## Cd2PbTe2Se (Cm): finding the share of Cd replaced by Hg that gives the wanted maximum zone-centre vibration frequency

For Cd2PbTe2Se (Cm), which share of Cd replaced by Hg gives a maximum zone-centre vibration frequency of 186.95 cm⁻¹? A result within 0.40 cm⁻¹ counts. We find out with PET-MAD-S 1.6 in UPET. Keep the available settings in mind. They are 0, 25, 50, 75 and 100 %, and nothing in between.

The first try is at 50 %, and it gives 174.56 cm⁻¹. We are below the target, but one run gives no direction. The second run, at 100 %, gives 173.40 cm⁻¹. The value moved away from the target. We turn around and try 25 %. It gives 185.74 cm⁻¹. The value moved toward the target, but not all the way. The next setting is 0 %, further on. There we get 186.75 cm⁻¹. This is close enough to the target of 186.95 cm⁻¹, and we stop after four runs.

The following table sums up the runs. Rows follow the order in which they were made.

\begin{tabular}{lr}
\hline
share replaced (\%) & max. vibration at Γ (cm⁻¹) \\
\hline
50 & 174.56 \\
100 & 173.40 \\
25 & 185.74 \\
0 & 186.75 \\
\hline
\end{tabular}